Finding the biaxial strain in the (11-20) plane that gives Li3Al2 (R-3m) the wanted density

For Li3Al2 (R-3m), I searched for the biaxial strain in the (11-20) plane that gives a density of 1.508 g/cm³, within 0.005 g/cm³. The runs used r2SCAN in VASP 6.6.1. The settings available to me are 0, +1.2, +2.4 and +3.6 %, and nothing in between.

Starting at 0 %, I got 1.546 g/cm³. The current value is too high. The relevant fact here is that stretching a crystal usually lowers its density. Following it, the next setting is +2.4 %. That run gives 1.478 g/cm³. The linear estimate from the last two runs is about +1.3 %. I used +1.2 %, the closest setting, and got 1.511 g/cm³. That is close enough to the target of 1.508 g/cm³, and I stopped there.

The table below lists every run in the order it was done.

| strain (%) | density (g/cm³) |
|---|---|
| 0 | 1.546 |
| 2.4 | 1.478 |
| 1.2 | 1.511 |